**Searching point defects in crystals that contain copper for a chosen substitution energy**

Task: among 13 point defects in crystals that contain copper, find one whose substitution energy is 0.424 eV, within 0.100 eV. The substitution energy comes from HSE06 calculations in the unnamed plane-wave code, done one at a time. For each candidate, the change in volume per atom is already known from previous calculations. The table lists these values.

| candidate | crystal structure | defect | change in volume (%) |
|---|---|---|---|
| Ti2Cu | I4/mmm | Ta-doped, cell of 27 atoms | 0.4 |
| CuSn2Sb3 | Cc | Ga-doped, cell of 36 atoms | -1.4 |
| Cu3AsSe4 | I-42m | S-doped, cell of 32 atoms | -1.0 |
| MgCu2SiSe4 | Pmn2_1 | Ge-doped, cell of 32 atoms | 0.7 |
| ZnCu2GeTe4 | I-4 | Cd-doped, cell of 32 atoms | 1.4 |
| Cu2GeTeS2 | Imm2 | P-doped, cell of 30 atoms | -0.1 |
| ScInCu | P6_3/mmc | Nb-doped, cell of 36 atoms | -1.3 |
| CuPN2 | I-42d | Te-doped, cell of 32 atoms | 6.1 |
| Cu2GeSe3 | Imm2 | Bi-doped, cell of 30 atoms | 2.1 |
| ZnCu2GeS4 | I-42m | Si-doped, cell of 40 atoms | -0.6 |
| GaInCuAgSe4 | I-4 | Zn-doped, cell of 32 atoms | 1.7 |
| Cu2ZnSnS4 | I-42m | Zr-doped, cell of 32 atoms | 0.2 |
| ZnCu2SiS4 | Pmn2_1 | Ge-doped, cell of 32 atoms | 0.8 |

Previous results for point defects in crystals that contain copper suggest a link: a larger change in volume per atom mostly comes with a higher substitution energy. The choice of candidates follows this.

For a start, S-doped Cu3AsSe4 is taken. Its substitution energy is -0.084 eV. Too low. The search moves to a larger change in volume per atom and takes Si-doped ZnCu2GeS4 (-0.6 %). Its result is -0.907 eV. The value for Si-doped ZnCu2GeS4 moved the wrong way. The rule of thumb based on the change in volume per atom is only a guide, and the search continues. Since the value is too low, Ge-doped MgCu2SiSe4 is chosen next for its larger change in volume per atom, 0.7 %. It gives 0.539 eV. By a linear estimate from the last two results, the target lies near a change in volume per atom of 0.6 %. The closest candidate left is Ta-doped Ti2Cu (0.4 %). It gives 0.366 eV. This is the crystal the search was aiming for.